For MgO (rock salt), we are looking for the biaxial strain in the (111) plane that gives a density of 3.516 g/cm³ within 0.009 g/cm³. Each run is a PBE calculation in Quantum ESPRESSO 7.5. The available settings are -1.6, -0.8, 0, +0.8 and +1.6 %, and nothing in between can be run.

At +0.8 %, the starting point, the result is 3.427 g/cm³.

So far the result is too low. Since stretching a crystal usually lowers its density, we moved to -0.8 % next, and that gave 3.520 g/cm³.

That is within the tolerance, so the search ends here after two runs.